# Finding the biaxial strain in the (0001) plane at which SiC (P-6m2) reaches a given phonon-limited electron mobility at 300 K in the strained plane

We seek the biaxial strain in the (0001) plane at which SiC (P-6m2) has a phonon-limited electron mobility at 300 K in the strained plane of 273 cm²/(V s), to within 3 cm²/(V s). The phonon-limited electron mobility at 300 K in the strained plane is calculated with rev-vdW-DF2 using Quantum ESPRESSO 7.5. Mobilities combine HSE06 bands (VASP) with GGA electron–phonon couplings (Quantum ESPRESSO). Consider only -1.5, -1, -0.5 and 0 %, since runs at any other setting are not possible here.

Start with 0 %. The result is 286 cm²/(V s). The first value is too high, and it was obtained at an end of the range. Only one direction is left. Setting −0.5 % gives 273 cm²/(V s). The result is within the tolerance of the target value, so no further run is needed. The search took two runs.